Our aim is a density of 5.2 g/cm³ for ScAs (rock salt), within 0.1 g/cm³. The setting to vary is the pressure, and each run is a PW91 calculation in SIESTA 5.4.2. Runs can be done at 0, 2, 4 and 8 GPa, but not at any setting in between or beyond.

The search begins at 0 GPa, with a result of 4.8 g/cm³.
The current result is too low. Given that pressure raises the density, the setting 2 GPa is the sensible next step, and it yields 4.9 g/cm³.
Drawing a straight line through the last two points puts the target near 8.0 GPa, so we run at 8 GPa, the closest setting available, and get 5.2 g/cm³.
That meets the target of 5.2 g/cm³. The search is complete after three runs.